The task is to find which of 14 point defects in crystals that contain arsenic has a change in volume per atom of 2.7 %, within 0.2 %. Single-candidate runs with PBEsol in GPAW 26.7.0 are used.

The distance to the site's neighbours of each candidate, known from earlier calculations, is listed below.

\begin{tabular}{lrrr}
\hline
candidate & crystal structure & defect & mean distance to neighbours (Å) \\
\hline
InBAsP & P3m1 & Sn-doped, cell of 36 atoms & 2.3519 \\
AlIn2AsP2 & I-4m2 & Si-doped, cell of 30 atoms & 2.5410 \\
AlBAs2 & Cm & Ge-doped, cell of 32 atoms & 2.4805 \\
CaCo2As2 & I4/mmm & 10\% Cu & 2.3761 \\
In3SbAsP & Imm2 & Te-doped, cell of 30 atoms & 2.8719 \\
Ga2SbAs & R3m & Te-doped, cell of 28 atoms & 2.7119 \\
Ga2In2SbAs3 & R3m & Fe-doped, cell of 32 atoms & 2.4096 \\
MnCuAs & P4/nmm & Co-doped, cell of 24 atoms & 2.4745 \\
Ga5BAs6 & P3m1 & Mg-doped, cell of 48 atoms & 2.5367 \\
In2AsP & P-4m2 & 25\% Sn & 2.7144 \\
Al3In2As3P2 & R3m & Si-doped, cell of 30 atoms & 2.4488 \\
Ga3AgAs2Se2 & P-4m2 & Hg-doped, cell of 32 atoms & 2.6680 \\
AlGaInAs3 & P3m1 & Se-doped, cell of 24 atoms & 2.6569 \\
Al3As2P & Imm2 & Ti-doped, cell of 30 atoms & 2.4636 \\
\hline
\end{tabular}

Trend for point defects in crystals that contain arsenic from earlier results: larger distance to the site's neighbours, mostly larger change in volume per atom. The search follows this trend.

1. The first candidate is Se-doped AlGaInAs3. Its change in volume per atom comes out as 1.3 %.
2. Too low. Moving to a larger distance to the site's neighbours, In2AsP with 25% Sn (2.7144 Å) is calculated next and gives 2.8 %.

With a deviation from 2.7 % inside the tolerance, this crystal is the one sought.